Goal: a band gap of 2.9 eV (tolerance 0.2 eV) among 10 crystals of space group C2/m. Method: r2SCAN in VASP, one candidate per run.

I start from the formation energy of the candidates, which earlier calculations have already determined. The values are listed below.

```
candidate	formation energy (eV/atom)
NaLiCO3	-1.875
MnH4Cl2O2	-1.258
Ta6CN2	-0.866
HfW2Si6	-0.295
GaInSiO4	-1.892
ZrTi2MoGe4	-0.372
Hf2Al2O7	-3.403
Ta3NbSe8	-0.747
Ba2LaSbO6	-2.931
ZrPtSn2Se8	-0.665
```

Earlier results for crystals of space group C2/m show that those with a higher formation energy mostly have a smaller band gap. I use this to guide the choice.

Starting candidate: NaLiCO3, result 5.2 eV. To bring the value down, I picked Ta3NbSe8, with a higher formation energy (-0.747 eV/atom), and got 0.0 eV. A straight line through the last two results puts the target at a formation energy of about -1.376 eV/atom. Of the remaining candidates, MnH4Cl2O2 comes nearest (-1.258 eV/atom), and it gave 3.0 eV. That matches the target of 2.9 eV within the tolerance, so this is the crystal I was after.